At which thickness of a film with (11-20) faces does the electron affinity of Cs2PtI3Cl3 (R3m) reach 4.44 eV, within 0.03 eV? We answer this with calculations using PBEsol in SIESTA 5.4.2. Before these calculations, the crystal structures had been relaxed with a different method, PBE. Runs are available at 4, 8, 12.1 and 16.1 Å and at no other settings.

A first calculation at 12.1 Å yields 4.63 eV. The value is above the target, but a single run does not show the direction. A second run at 4 Å gives 4.14 eV. One result at 4 Å is on one side of the target and one at 12.1 Å on the other, so we try 8 Å in between and get 4.45 eV. This is within the tolerance of the target, so the search ends here after three runs.